### Tuning the volume per atom of Sc2AlIn2N5 (R3m) through the strain along [0001] under uniaxial stress

The aim of this part of the work was to locate the strain along [0001] under uniaxial stress for which the volume per atom of Sc2AlIn2N5 (R3m) equals 11.07 Å³ within a tolerance of 0.01 Å³. The calculations were carried out with PBEsol in VASP. Since runs are possible only at -2.25, -1.5, -0.75 and 0 %, the answer is restricted to these values.

We began at 0 %, where the calculation yields 11.17 Å³.

It is known that stretching a crystal usually gives it more volume. As the current result was too high, this pointed to -0.75 % as the next setting, and the run there gave 11.12 Å³.

Drawing a straight line through the last two points suggests that the target is reached at roughly -1.50 %. At the nearest available setting, -1.5 %, the calculation yields 11.07 Å³.

This value lies within the tolerance, so the search was complete after three runs.

The runs described above are summarized in the following table in the sequence in which they were made.

| strain (%) | volume per atom (Å³) |
|---|---|
| 0 | 11.17 |
| -0.75 | 11.12 |
| -1.5 | 11.07 |